This section determines the uniaxial strain along z at which GaN (zinc blende) has an energy above the undeformed crystal of 9.1 meV/atom, within 0.4 meV/atom, using r2SCAN in the unnamed plane-wave code. Runs are restricted to -3, -2.5, -2, -1.5, -1 and −0.5 %, and no intermediate settings can be computed.

The search begins at −2.5 %, which gives 6.4 meV/atom. So far the value is too low. Since the energy rises as the crystal is deformed further, the next setting lies on the side that corrects this, and −3 % gives 9.2 meV/atom. With this, the search is complete after two runs.